The aim here is to find the strain along [11-20] under uniaxial stress at which LiNbO2 (P6_3/mmc) has a mean nearest-neighbour distance of 2.101 Å, within 0.002 Å. The calculations use PBEsol in the unnamed code. Keep in mind that results exist only at -3, -2, -1 and 0 %.

The search begins at -3 %, with a result of 2.079 Å.
The value so far is too low. Since stretching a crystal usually moves its atoms apart, the next setting to try is -1 %, which gives 2.100 Å.
That is within the tolerance, so the search stops here.